The question is which of 11 elemental crystals has a longitudinal speed of sound of 3.36 km/s, within 0.40 km/s. We calculate the longitudinal speed of sound with PET-OMAD-S in UPET, one candidate at a time. Previous calculations supply the volume per atom of each candidate. They are summarised in the following table.

```
candidate      volume per atom (Å³)
Ge (P4_32_12)                20.240
Zn (hcp)                     14.005
Be (fcc)                      7.922
Nb (bcc)                     17.541
P (R-3m)                     14.929
Cu (fcc)                     11.319
Re (hcp)                     14.560
C (P6_3/mmc)                  5.640
Pb (hcp)                     29.997
Se (Pmma)                    21.842
In (Cmce)                    28.119
```

Earlier results for elemental crystals show that those with a larger volume per atom mostly have a lower longitudinal speed of sound. We use this to guide the choice of candidates.

Our first calculation was for Ge. Its longitudinal speed of sound is 4.13 km/s. Too high. We therefore moved to a larger volume per atom and took Se, with 21.842 Å³. It yields 3.47 km/s. This is within the tolerance, so this crystal is the one sought.